We look for the biaxial strain in the (001) plane that brings the density of GeBiSbTe4 (C2/m) to 7.44 g/cm³, with a tolerance of 0.01 g/cm³. The calculations use PBEsol as implemented in VASP 6.6.1. Runs are only possible at the following settings: -2.4, -1.6, -0.8 and 0 %.

At 0 %, the starting point, the result is 7.32 g/cm³. It is well established that stretching a crystal usually lowers its density. With the current value too low, the sensible next choice is −1.6 %, and it yields 7.41 g/cm³. A linear estimate through the two most recent results points to about −2.13 %. At −2.4 %, the nearest setting available, we get 7.44 g/cm³. This meets the tolerance, and the search ends here, having taken three runs in total.